Aim of these runs: find the strain along [001] under uniaxial stress at which the mean nearest-neighbour distance of TiAl4Co2 (Cm) comes to 2.485 Å within 0.001 Å. Method: r2SCAN, program: VASP. My calculations are restricted to -2.25, -1.5, -0.75 and 0 %, so the answer has to come from those runs.

Run 1, at 0 %, gives 2.497 Å. The value so far is too high. Since stretching a crystal usually moves its atoms apart, I moved to -1.5 %, which gives 2.489 Å. A straight line through the last two runs reaches the target at about -2.25 %. The nearest available setting is -2.25 %, which gives 2.485 Å. That is inside the tolerance, and I need no further runs.